The question was which of 10 crystals of four elements had an effective electron mass of 0.308 mₑ, within 0.030 mₑ. The effective electron mass was calculated with PBEsol in FLEUR MaX-R8.1, one candidate at a time. Earlier calculations had already given the band gap for every candidate. These values are collected below.

```
candidate	structure	band gap (eV)
ScInCu2O4	C2/m	1.14
Mg2Zn2SeS3	P3m1	1.96
YAl2InN4	P2/m	1.39
Cs2Pb2I3Br3	Cmmm	1.30
Ba2ZrHfO6	Fm-3m	3.35
BaHf2PbO6	Pmm2	3.54
MgAl4PbO8	F-43m	1.98
Li3Al2GaO6	C2/m	5.16
ZrGe2SnO6	Fm-3m	1.58
YScIn2N4	Pmm2	1.44
```

Among crystals of four elements, a larger band gap had mostly gone with a larger effective electron mass in earlier results. The choice of candidates followed this trend.

The first candidate was YScIn2N4, whose effective electron mass came out at 0.225 mₑ.

This was too low, so a crystal with a larger band gap was taken next: ZrGe2SnO6, whose band gap was 1.58 eV. It gave 0.296 mₑ.

The crystal ZrGe2SnO6 met the target with 0.296 mₑ, after two runs.